## A screen of crystals that contain antimony by volume per atom

The target is a volume per atom of 25.880 Å³, within 0.300 Å³. There are 10 crystals that contain antimony to choose from. Candidates are calculated one by one, using r2SCAN+D3(BJ) in VASP 6.6.1.

No calculation is needed for the mean atomic mass. It is known for every candidate, as listed.

```
candidate,structure,mean atomic mass (u)
Bi3SbS6,Cm,94
MgGeSb2,R-3m,85
Bi2Sb2Te5S,Cm,133
Bi5SbTe4S5,Cm,122
GaSbTeSe2,C2/m,95
Sb2AsTe2,C2/m,115
Ga6InSb7,Imm2,99
BiSbTe2Se,C2,133
Bi3Sb3Te3Se4S2,P1,117
Ga2In2Sb3As,Pm,101
```

The choice is guided by earlier results. In crystals that contain antimony, the mean atomic mass and the volume per atom mostly rise together. A higher mean atomic mass points to a larger volume per atom.

The first calculation is for Bi2Sb2Te5S. It gives a volume per atom of 32.566 Å³. Too high. The next candidate needs a lower mean atomic mass. That is Bi3SbS6, at 94 u. Its result is 25.791 Å³. The value lies within the tolerance. The crystal we wanted has been found.